## Locating a desired value of bulk modulus among crystals of space group R3m

Among 12 crystals of space group R3m, a crystal with a bulk modulus of 73.2 GPa, within 6.0 GPa, was sought by calculating the bulk modulus of one candidate after another with PET-OMat-S in UPET. Earlier calculations give the volume per atom for each candidate, as shown below.

| candidate | volume per atom (Å³) |
|---|---|
| ZnHgTeSe | 30.144 |
| MgAl4As4Se | 24.177 |
| CoNi2Pd | 12.115 |
| ZnBe3Se3S | 18.070 |
| HfSiC2 | 13.342 |
| MgGeSeS | 20.780 |
| TaSi4C5 | 11.240 |
| GaIn7Sb7As | 34.890 |
| LiFe6Si3Ge | 12.059 |
| Nb3Co7W3 | 13.254 |
| ScAlIn2N4 | 11.503 |
| AlGa6Sb4As3 | 27.393 |

The choice was guided by earlier results for crystals of space group R3m, in which a larger volume per atom usually accompanied a lower bulk modulus.

For CoNi2Pd, the first crystal calculated, the bulk modulus is 183.3 GPa. This is too high, so a crystal with a larger volume per atom is taken next: MgAl4As4Se, with a volume per atom of 24.177 Å³. It gives 61.5 GPa. The straight line connecting the two most recent results reaches the target at a volume per atom of about 23.018 Å³, so MgGeSeS, with 20.780 Å³, is calculated next. It gives 54.7 GPa. The result for MgGeSeS moved away from the target, contrary to the rule of thumb, which shows that the volume per atom is not the only factor. As the value is below the target, ZnBe3Se3S is chosen next for its smaller volume per atom of 18.070 Å³, and it gives 72.4 GPa. This crystal is therefore the one that was sought, and the search ended there.